Our target is a minimum direct gap of 5.189 eV, within 0.100 eV, among 9 crystals that contain caesium. The minimum direct gap is calculated one crystal at a time with PBEsol+D3 in GPAW.

From earlier calculations we already know the formation energy of each candidate:

| candidate | structure | formation energy (eV/atom) |
|---|---|---|
| Cs2CdPbBr6 | Fm-3m | -1.5509 |
| CsCdCl3 | cubic perovskite | -1.6688 |
| CsSrCl3 | cubic perovskite | -2.4803 |
| CsNa2Sb | Heusler | -0.4127 |
| CsNa2Bi | Heusler | -0.3875 |
| CsZnCl3 | cubic perovskite | -1.6410 |
| CsNa2As | Heusler | -0.3282 |
| Cs2CdPbCl6 | Fm-3m | -1.6744 |
| Cs2CdPbI6 | Fm-3m | -1.3089 |

We can use a trend from earlier results. For crystals that contain caesium, the minimum direct gap is mostly smaller where the formation energy is higher.

Starting with CsZnCl3, we get 1.679 eV. The value is too low. Going to a lower formation energy, the next candidate is CsSrCl3 at -2.4803 eV/atom, giving 5.217 eV. This crystal meets the target, and we stop after two runs.